Which of 9 crystals that contain cadmium has a formation energy of -0.37 eV/atom, within 0.03 eV/atom? To answer this, the formation energy is calculated for one candidate at a time with PBEsol in VASP 6.6.1.

The following table lists the volume per atom of the candidates, drawn from calculations carried out earlier.

\begin{tabular}{lr}
\hline
candidate & volume per atom (Å³) \\
\hline
Cd5Se4S (R3m) & 27.522 \\
Cd3HgSeS3 (Pm) & 25.810 \\
Mg5ZnCdSe7 (Imm2) & 20.309 \\
Cd2Cu2SeS3 (Cm) & 21.262 \\
Mg3Cd3Te5Se (P3m1) & 32.714 \\
Cd5Se4O (I4/mmm) & 20.854 \\
Cd8Te3Se4S (R3m) & 29.936 \\
MgCdGe2O6 (Pmn2\_1) & 9.865 \\
Cd2PbTe3 (P3m1) & 37.809 \\
\hline
\end{tabular}

Previous work on crystals that contain cadmium shows that a larger volume per atom usually goes with a higher formation energy. Within crystals that contain cadmium, this serves as a guide when choosing which candidate to calculate. The search starts with MgCdGe2O6, which gives -1.81 eV/atom. That falls short, so the next candidate is Mg3Cd3Te5Se, with a larger volume per atom of 32.714 Å³. The calculation gives -0.63 eV/atom. Joining the last two results by a straight line gives a volume per atom of about 37.749 Å³ for the target. Cd2PbTe3, with 37.809 Å³, is the closest of those remaining and gives -0.27 eV/atom. The search ends here without a result. By the rule applied and the data gathered, the volume per atom of the wanted crystal ought to lie between 32.714 Å³ and 37.809 Å³. No remaining candidate has a value in this window. The closest approach was -0.27 eV/atom, for Cd2PbTe3.